**Which of the crystals of space group Cmmm that contain chlorine meets the maximum zone-centre phonon frequency without LO shift requirement**

Out of 9 crystals of space group Cmmm that contain chlorine, one with a maximum zone-centre phonon frequency without LO shift of 268.03 cm⁻¹ is wanted, within 2.00 cm⁻¹. The maximum zone-centre phonon frequency without LO shift of each candidate is calculated separately, with PBEsol in VASP.

For each candidate, the mean atomic mass is already known and is given in the following table.

```
candidate    mean atomic mass (u)
Cs2Ca2BrCl5                 60.31
SnBrCl                      78.02
CaBrCl                      51.81
K2Ca2BrCl5                  41.55
CsAsCl4                     58.27
TlBiCl4                     92.53
Rb2Ca2BrCl5                 50.82
SrBrCl                      67.66
PbBrCl                     107.52
```

Earlier results for crystals of space group Cmmm that contain chlorine show that those with a higher mean atomic mass mostly have a lower maximum zone-centre phonon frequency without LO shift. This guides the choice of candidates.

1. Starting with CsAsCl4, the calculated maximum zone-centre phonon frequency without LO shift is 272.89 cm⁻¹.
2. Since the value is too high, the next choice is Cs2Ca2BrCl5, with a higher mean atomic mass of 60.31 u. The result is 267.22 cm⁻¹.

With this result, the search for a crystal near 268.03 cm⁻¹ is complete.